Which of 11 crystals that contain antimony has an effective electron mass of 0.236 mₑ, within 0.010 mₑ? To answer this, r2SCAN calculations are run in VASP 6.6.1 on one candidate after another. The crystal structures were not relaxed with the method used for the properties but, in a preceding step, with PBE+D3(BJ).

The following table collects the band gap of every candidate, taken from earlier calculations.

| candidate | structure | band gap (eV) |
|---|---|---|
| Sb8Se3S9 | Pm | 1.18 |
| InSbSe3 | R3m | 0.53 |
| Bi2Sb2TeSe2S3 | Cm | 0.63 |
| Sb4Se3S3 | Pmn2_1 | 1.08 |
| SbAsTe2S | R3m | 0.38 |
| InSb3S6 | R3m | 0.58 |
| Sb4Se5S | Pmn2_1 | 1.01 |
| BiSbS3 | P2_1/m | 0.69 |
| BiSb3Te2Se4 | Pm | 0.40 |
| ScSbSe3 | R3m | 0.89 |
| SbAsSe3 | R3m | 0.36 |

Among crystals that contain antimony, earlier results show that those with a larger band gap mostly also have a larger effective electron mass. This trend guided the choice of candidates. Starting with SbAsSe3, the calculated effective electron mass is 0.175 mₑ. Since the result lies below the target, the next candidate should have a larger band gap. This is BiSb3Te2Se4, with 0.40 eV, and its calculation gives 0.116 mₑ. For BiSb3Te2Se4, the value moved away from the target rather than towards it. The band gap therefore does not determine the outcome on its own, and the search goes on. With the result too low, InSb3S6 is chosen next for its larger band gap of 0.58 eV. It gives 0.231 mₑ. With this result the search is complete: this crystal is the one that was looked for, and it took three runs to find it.